We want the biaxial strain in the (0001) plane that brings the minimum direct gap of InCuSi2O6 (R3) to 0.983 eV, to within 0.006 eV. Calculations with LAK in VASP are used to find it. The crystal structures were relaxed beforehand with HSE06, a different method from the one used for these values. The available settings are -0.5, 0, +0.5 and +1 %. Calculations at any other setting cannot be requested.

At 0 %, the first calculation gives 1.024 eV. This is above the target, and one run does not show which way to go, so a second run is made at +1 %. It gives 0.966 eV. The linear estimate from the last two runs is about +0.71 %, so the next run is at +0.5 %, the nearest available setting. It gives 0.996 eV. At this point the search has run out of settings to try. The results for +0.5 % and +1 %, which sit next to each other, lie on either side of 0.983 eV, but both fall outside the tolerance. We report +0.5 % as the closest, with 0.996 eV, and note that linear interpolation would place the target near +0.72 %.